Which of 8 crystals of space group Pnma has a density of 4.21 g/cm³, within 0.40 g/cm³? We calculate the density for one candidate at a time, with PW91 in SIESTA 5.4.2. We already know the mean atomic mass for each candidate:

\begin{tabular}{lr}
\hline
candidate & mean atomic mass (u) \\
\hline
MgH2 & 8.8 \\
CuSbS2 & 62.4 \\
YPt & 142.0 \\
PtSi & 111.6 \\
SrH2 & 29.9 \\
CoWP & 91.2 \\
CaH2 & 14.0 \\
LiMnPO4 & 22.4 \\
\hline
\end{tabular}

Earlier results for crystals of space group Pnma show that those with a higher mean atomic mass mostly have a higher density. We use this to guide the choice.

CaH2 goes first. It gives 1.97 g/cm³. Too low. SrH2 has a higher mean atomic mass, 29.9 u. Its result is 3.31 g/cm³. Below the target. Next comes CuSbS2, with a higher mean atomic mass of 62.4 u. It gives 4.77 g/cm³. The search ends here without a match. The results so far and the search rule place the wanted mean atomic mass between 29.9 u and 62.4 u. No untried candidate falls in that range. The closest result is that of CuSbS2, with 4.77 g/cm³.